Which biaxial strain in the (010) plane gives HfTi3Si3Ge (Pm) a density of 6.097 g/cm³, to within 0.010 g/cm³? rSCAN runs in VASP 6.6.1 settle this. The accessible settings are limited to 0, +1.2, +2.4 and +3.6 %.

At 0 % the first run gives 6.369 g/cm³. So far the value is too high, and stretching a crystal usually lowers its density. Hence the next run uses +1.2 %. Result: 6.275 g/cm³. A straight line through the last two runs reaches the target at about +3.5 %. The nearest available setting is +3.6 %, which gives 6.091 g/cm³. The target 6.097 g/cm³ is met within the tolerance, and the search ends.

Summary of all runs, in chronological order:

```
strain (%)  density (g/cm³)
0                     6.369
1.2                   6.275
3.6                   6.091
```